Target: a band gap of 1.8 eV, within 0.1 eV, among 13 crystals of three elements. Calculations are RPBE in GPAW, one candidate per run.

Known beforehand for all candidates: the mean atomic mass, as follows.

| candidate | structure | mean atomic mass (u) |
|---|---|---|
| Al3As2P | P3m1 | 43.6 |
| HfTa3C4 | Pm-3m | 96.2 |
| ZnCd2Se3 | I-4m2 | 87.9 |
| SrTiO3 | cubic perovskite | 36.7 |
| CdHgS2 | P-4m2 | 94.3 |
| Si5PbC6 | P31m | 35.0 |
| NaAgO | half-Heusler | 49.0 |
| Na2PdH4 | I4/mmm | 22.3 |
| BaMo2As2 | I4/mmm | 95.8 |
| YInN2 | P3m1 | 57.9 |
| GaInN2 | R-3m | 53.1 |
| Ru4Si3Ge | R3 | 70.1 |
| SrPd2As2 | I4/mmm | 90.1 |

From what I have seen before for crystals of three elements, the band gap tends to fall as the mean atomic mass rises. I pick candidates on that basis.

1. Starting with Ru4Si3Ge, I get a band gap of 0.2 eV.
2. Below target. Next candidate: Si5PbC6, mean atomic mass 35.0 u, which is lower. It gives 2.0 eV.
3. A straight line through the last two results puts the target at a mean atomic mass of about 38.9 u. Among those left, SrTiO3 comes nearest (36.7 u), and it gives 1.8 eV.

That matches 1.8 eV within tolerance, so I have my crystal.